A step-by-step search among crystals that contain calcium for a target Fermi velocity

Here is our question. Which of 12 crystals that contain calcium has a Fermi velocity of 1.0 ×10⁵ m/s, within 0.1 ×10⁵ m/s? We calculate the Fermi velocity for one candidate at a time, using LDA in GPAW. Keep in mind how the structures were prepared. They were relaxed earlier with PBEsol. Here are the candidates with their mean atomic mass. These values are known in advance.

```
candidate,structure,mean atomic mass (u)
Ca2CoAg,P4/mmm,62
CaLiPb2,F-43m,115
Ca2P,R-3m,37
CaLiGa2,F-43m,47
Ca2N,R-3m,31
CaLiSn2,F-43m,71
CaLiIn2,F-43m,69
CaSi2,R-3m,32
NaCaO2,P4/mmm,24
CaSi2,CdI2 type,32
CaCd,R-3m,76
CaLiTl2,F-43m,114
```

Earlier results for crystals that contain calcium show a trend. Those with a higher mean atomic mass mostly have a higher Fermi velocity. We use this to guide our choice.

1. We start with CaLiTl2. The calculation gives 6.0 ×10⁵ m/s.
2. This result is too high. So we pick a crystal with a lower mean atomic mass. We choose NaCaO2, whose mean atomic mass is 24 u. It gives 1.0 ×10⁵ m/s.

This crystal fits. The search is over.